This section describes how I searched 11 crystals that contain yttrium for a band gap of 2.658 eV (within 0.200 eV), computing the band gap for each candidate in turn with r2SCAN in VASP 6.6.1. Prior to these calculations, the crystal structures were relaxed with PBEsol. The following table lists the mean atomic mass of each candidate, which was known before the search.

```
candidate           mean atomic mass (u)
LaY3Al4O12 (Im-3m)                 35.28
Y2ScAlO6 (I4/m)                    34.57
YZrFe4 (F-43m)                     67.25
YSc2AlN4 (I-4m2)                   32.73
YV2BiO8 (I-4)                      43.98
YAgSb2 (P4/nmm)                   110.07
Y2ScAlO6 (R3)                      34.57
Y4Al4SiGe3 (Amm2)                  59.13
YInN2 (Cmmm)                       57.94
Y2Mg3In3 (P-6m2)                   74.40
YVO3 (Pnma)                        37.57
```

To choose among the candidates, I relied on earlier results for crystals that contain yttrium: in these, the band gap is mostly smaller where the mean atomic mass is higher.

The band gap of Y2Mg3In3, the first candidate, is 0.000 eV. The value is below the target. Moving to a lower mean atomic mass, I calculated YV2BiO8, whose mean atomic mass is 43.98 u, and found 2.653 eV. That is within the tolerance of the target, and I stopped the search at this crystal.